# Finding the strain along [100] under uniaxial stress that gives CsReN2F2 (C2/c) a target volume per atom

For CsReN2F2 (C2/c), the goal is a volume per atom of 18.83 Å³ within 0.02 Å³, and PBEsol calculations in VASP 6.6.1 are used to find the strain along [100] under uniaxial stress that achieves it. Runs were possible at -2, -1, 0, +1 and +2 % and at no other settings, which limits the question to these points.

A first calculation at +2 % gives 18.94 Å³.

The value so far was too high. Because stretching a crystal usually gives it more volume, the next run used +1 %, which gave 18.83 Å³.

The result falls within the tolerance, which ends the search after two runs.